The task is to find the pressure that brings the minimum direct gap of Mg2TiO4 (spinel) to 4.662 eV within 0.008 eV. To this end, calculations were performed with PBEsol in the unnamed plane-wave code. Only the settings 0, 2.5, 5, 7.5 and 10 GPa are open to calculation in the present work.

The initial run was made at 0 GPa and produced 4.549 eV. The starting setting was the most extreme one available. Its value fell short of the target. Settings on the far side do not exist, so the search moved the other way. With 2.5 GPa, the value is 4.589 eV. A straight line through the last two runs reaches the target at about 7.1 GPa. The nearest available setting is 7.5 GPa, which gave 4.666 eV. The tolerance is met, and the search is accordingly closed.